**Screening crystals that contain selenium by minimum direct gap**

To find which of 10 crystals that contain selenium reaches a minimum direct gap of 0.8 eV (within 0.1 eV), I ran LDA in CP2K 2026.2 on one candidate after another. The structures were relaxed beforehand with PBEsol, not with the method used for these values.

I started from the mean atomic mass, which is known for all candidates:

| candidate | mean atomic mass (u) |
|---|---|
| GeSe2 (Fdd2) | 76.86 |
| Sc2AlInSe6 (R3) | 70.55 |
| GeSn4Te4Se (R3m) | 113.68 |
| Zn5Se2S3 (C2) | 58.10 |
| Na5InSe2S2 (P2_1) | 45.18 |
| Zn3Cd2Te4Se (R3m) | 101.03 |
| Cd7Se2S5 (I-4m2) | 78.94 |
| Zn6Te3Se2S (Pm) | 80.42 |
| Na2Zn2SiSe (P4mm) | 47.30 |
| Rb2GeSe3 (C2/m) | 80.08 |

I chose the next candidate using a trend from earlier results: for crystals that contain selenium, a higher mean atomic mass mostly means a smaller minimum direct gap.

1. I started with Zn3Cd2Te4Se, which gives 0.5 eV.
2. The value is too low, so Zn6Te3Se2S is tried next for its lower mean atomic mass of 80.42 u. It gives 0.8 eV.

So this is the crystal I was looking for.